The task is to determine the biaxial strain in the (001) plane at which the minimum direct gap of SrZrO3 (Pnma) reaches 3.748 eV, within 0.010 eV. This is addressed by calculations with PBEsol in VASP 6.6.1. Calculations are available only at the following settings: 0, +0.75, +1.5 and +2.25 %.

An initial run is made at 0 % and gives 3.774 eV. With the first run at the limit of the range giving too high a value, the remaining settings all lie on one side of it. Of these, +1.5 % is taken next. The result is 3.655 eV. As the runs at 0 % and +1.5 % bracket the target, +0.75 % is tried next. It gives 3.745 eV. The result agrees with the target of 3.748 eV within the tolerance, so no further runs are needed.